The task is to find the pressure at which HgI (I4/mmm) has a band gap of 1.253 eV, within 0.030 eV. The runs use LDA (VWN) in FLEUR MaX-R8.1. The crystal structures were relaxed beforehand with another method, HSE06+D3. At settings other than 0, 0.5, 1 and 2 GPa, no runs are possible.

Run one is made at 0 GPa and gives 1.551 eV. Result of the first run: too high, at an extreme setting. That leaves the settings on one side only. Next: 0.5 GPa, which gives 1.394 eV. By a linear estimate from the last two runs, the target lies near 0.95 GPa. The closest setting available, 1 GPa, gives 1.233 eV. This is within the tolerance, so the search ends here.